To find a minimum direct gap of 1.42 eV, within 0.08 eV, among 12 films with (100) faces, we evaluate the candidates one at a time with PBEsol in VASP 6.6.1.

Previous calculations fix the mean nearest-neighbour distance of every candidate. The table below gathers these results.

```
candidate,crystal structure,film,mean nearest-neighbour distance (Å)
In2O3(100),C2/m,11.6 Å,2.0891
GaB2N3(100),Imm2,5.4 Å,1.5577
BaCdAsF(100),P4/nmm,8.8 Å,2.5965
GaIn3Te4(100),I-42m,8.3 Å,2.8414
GaIn4As5(100),I-4,9.5 Å,2.6122
SrLaGaO4(100),I4mm,9.6 Å,2.0944
SiO2(100),P2_1,4.4 Å,1.6333
GaAlAs2(100),Pmn2_1,4.0 Å,2.3963
Zn2AgBO4(100),I-42m,4.7 Å,1.7016
La2Si3N4O3(100),P-42_1m,7.8 Å,1.7542
LiSnSb(100),Cmc2_1,6.4 Å,2.8555
In5SbAs2P2(100),I-4m2,4.3 Å,2.5546
```

The choice follows a trend from earlier results for films with (100) faces: those with a larger mean nearest-neighbour distance mostly have a smaller minimum direct gap.

For the first candidate, BaCdAsF(100), the calculation gives 0.96 eV. Too low, so we pick a crystal with a smaller mean nearest-neighbour distance. The choice is GaAlAs2(100), at 2.3963 Å, which gives 1.71 eV. A linear estimate calls for a mean nearest-neighbour distance of about 2.4737 Å. The nearest candidate still untried is In5SbAs2P2(100), at 2.5546 Å, and its result is 1.08 eV. After three runs, the search ends without a match. The results so far and the guiding rule place the wanted crystal at a mean nearest-neighbour distance between 2.3963 Å and 2.5546 Å, yet none of the untried candidates falls in that range. The closest result belongs to GaAlAs2(100), at 1.71 eV.